Among 8 crystals that contain scandium, a crystal with an effective electron mass of 0.46 mₑ, within 0.02 mₑ, is sought. Calculations with PW91 in SIESTA 5.4.2 are carried out for one candidate after another.

The following table lists the candidates together with their band gap, taken from earlier calculations.

| candidate | band gap (eV) |
|---|---|
| ScIn3O6 (Cm) | 1.377 |
| LuScTa2O8 (Cm) | 3.563 |
| ScInO3 (C2/m) | 2.571 |
| ScZnAlO4 (R3m) | 3.312 |
| LaScO3 (I4/mcm) | 3.307 |
| LiScHf2O6 (Pmm2) | 3.373 |
| ScAlIn2O6 (Cm) | 2.031 |
| Sc2AlGaO6 (R3) | 4.437 |

For crystals that contain scandium, earlier results indicate that the band gap and the effective electron mass mostly rise together. Candidates were therefore chosen on this basis. First, LaScO3 is calculated, giving an effective electron mass of 0.84 mₑ. Since the value is too high, a candidate with a smaller band gap is chosen. ScAlIn2O6 (2.031 eV) gives 0.29 mₑ. A straight line through the last two results puts the target at a band gap of about 2.425 eV. Of the remaining candidates, ScInO3 comes closest (2.571 eV), and it gives 0.41 mₑ. For the band gap, the data obtained so far and the rule guiding the search place the wanted crystal between 2.571 eV and 3.307 eV. No untried candidate is found in this range, and the search is therefore closed without a match. Across three runs, the result nearest to 0.46 mₑ was recorded for ScInO3, at 0.41 mₑ.